# Finding the biaxial strain in the (111) plane at which Ca2HgSb (Heusler) reaches a chosen Fermi velocity

For Ca2HgSb (Heusler), the question is what biaxial strain in the (111) plane gives a Fermi velocity of 5.59 ×10⁵ m/s, within 0.01 ×10⁵ m/s. Runs at different settings were calculated in FLEUR MaX-R8.1 with PBE. A separate method, PBEsol, was used to relax the crystal structures before these calculations were made. Only a fixed set of settings is available for the runs, namely 0, +1, +2 and +3 %.

The value at +3 %, the first setting tried, is 5.47 ×10⁵ m/s. Since the first result was too low and it came from the setting at the very end of the range, the search had to move in the only direction left. This led to +1 %, which gave 5.56 ×10⁵ m/s. A linear estimate from the last two runs gives about +0.3 %. The next run is therefore made at 0 %, the nearest available setting, and gives 5.59 ×10⁵ m/s. This is within the tolerance of the target, so the search ends here.